## Which biaxial strain in the (001) plane gives TaNbW2 (Pmmm) the density we want?

The goal is to find the biaxial strain in the (001) plane that brings the density of TaNbW2 (Pmmm) to 16.02 g/cm³, with a tolerance of 0.03 g/cm³. Each run is an r2SCAN calculation in GPAW. You can only run the calculation at the following settings: -1.5, 0, +1.5 and +3 %.

We start at 0 % and get 15.82 g/cm³. At this point the result is too low, and stretching a crystal usually lowers its density. The search therefore continues with -1.5 %, which yields 16.02 g/cm³. The target is reached at -1.5 %, with 16.02 g/cm³. In total, two runs were made.